**Matching a required elastic constant C13 among crystals that contain gallium**

Goal: an elastic constant C13 of 126 GPa, within 3 GPa, among 13 crystals that contain gallium. Candidates are run singly with PET-OMAD-S in UPET 0.3.1.

For each candidate, the mean nearest-neighbour distance is available from earlier calculations. The values are as follows.

| candidate | structure | mean nearest-neighbour distance (Å) |
|---|---|---|
| CaZn2Ga2 | P4/nmm | 2.62 |
| Ga5Sb2As2P | R3m | 2.46 |
| ScGa3In2N6 | P3m1 | 1.99 |
| ZnGa2S4 | I-4 | 2.29 |
| Y2Al2GaN5 | R3m | 1.98 |
| Al4GaP5 | R3m | 2.36 |
| Ga2In4Sb5As | P3m1 | 2.69 |
| Li6GaCu | P-6m2 | 2.69 |
| GaInO2 | R-3m | 2.07 |
| Ga2AsN | P-4m2 | 2.13 |
| LiGaO2 | R-3m | 2.04 |
| Ga2InP3 | P3m1 | 2.38 |
| Ga2O3 | R-3c | 1.93 |

For crystals that contain gallium, earlier results link a larger mean nearest-neighbour distance to a lower elastic constant C13 in most cases. This trend guides which candidate comes next.

1. The first candidate is Ga2In4Sb5As, with an elastic constant C13 of 25 GPa.
2. The result is below target. Next is Ga2O3, with a smaller mean nearest-neighbour distance of 1.93 Å, giving 128 GPa.

That meets the target within the tolerance. This crystal is the one sought, and the search ends here.